Here is the search for a maximum zone-centre phonon frequency without LO shift of 1050.6 cm⁻¹, within 30.0 cm⁻¹, among 16 crystals of four elements. The maximum zone-centre phonon frequency without LO shift was calculated for one candidate at a time, with LDA in VASP.

Here are the bulk moduli of the candidates, as known from previous calculations:

| candidate | bulk modulus (GPa) |
|---|---|
| ScZnAlO4 (R3m) | 201 |
| ZnAl2Se2S2 (Cmm2) | 56 |
| YAlIn2N4 (P2/m) | 183 |
| NaNbSeS (P-6m2) | 83 |
| AlCuSeS (R3m) | 78 |
| Ba2HfPbO6 (P4/mmm) | 160 |
| ScTaSi2O8 (I-4m2) | 247 |
| LiHf2BiO6 (Fm-3m) | 191 |
| Mg2SiSnN4 (I-4) | 161 |
| Cd2Sn2Se3S (R3m) | 70 |
| Ba2TaAlO6 (P4/mmm) | 185 |
| Li2TaNbN4 (C2/m) | 157 |
| NaTaSO2 (P4/mmm) | 161 |
| MgZrTlIr (F-43m) | 148 |
| MgZrInIr (F-43m) | 151 |
| MgZnGe2O6 (R3) | 197 |

For crystals of four elements, previous results suggest that where the bulk modulus is higher, the maximum zone-centre phonon frequency without LO shift is mostly higher too. I let that guide the search.

1. I started with Cd2Sn2Se3S, which came out at 207.0 cm⁻¹.
2. Being below the target, this pointed towards a higher bulk modulus, so I took ScTaSi2O8 next, with a bulk modulus of 247 GPa, and got 1050.2 cm⁻¹.

So this is the crystal in question, and the search ended after two runs.